This memo describes a search for the pressure at which AlP (zinc blende) has an elastic constant C11 of 134.34 GPa, within 1.00 GPa. Each run is a calculation with PBEsol in Quantum ESPRESSO 7.5. The available settings are limited to 0, 1.5, 3 and 6 GPa, and no runs are possible between or beyond them.

At 0 GPa, the first calculation gives 128.35 GPa.

The starting setting sat at the edge of what is available, and the value it produced is too low. That leaves only settings on one side. Running 3 GPa next gives 139.22 GPa.

The straight line through the last two points crosses the target at about 1.7 GPa. Running at 1.5 GPa, the closest available setting, gives 133.87 GPa.

With this result inside the tolerance, the search for 134.34 GPa is complete after three runs.

The following table gives each run in turn, in the same order as the calculations were done.

```
pressure (GPa)  C11 (GPa)
0                  128.35
3                  139.22
1.5                133.87
```